Which share of Ga replaced by Al brings the density of EuGa3Pt (I4mm) to 7.25 g/cm³ within 0.10 g/cm³? PBEsol runs in the unnamed code decide it. The settings are limited to 0, 33.3, 66.7, 83.3 and 100 %.

At 33.3 % the result is 8.89 g/cm³. Too high, and the direction is not yet known, so a second run at 0 %: 9.60 g/cm³. Away from the target. Switching to the other side, 66.7 % gives 8.14 g/cm³. The last step helped but fell short, so 83.3 % is next, giving 7.69 g/cm³. The last two points, joined by a straight line, give about 100 %. Closest available is 100 %, giving 7.25 g/cm³. This is within tolerance, and the search ends after five runs.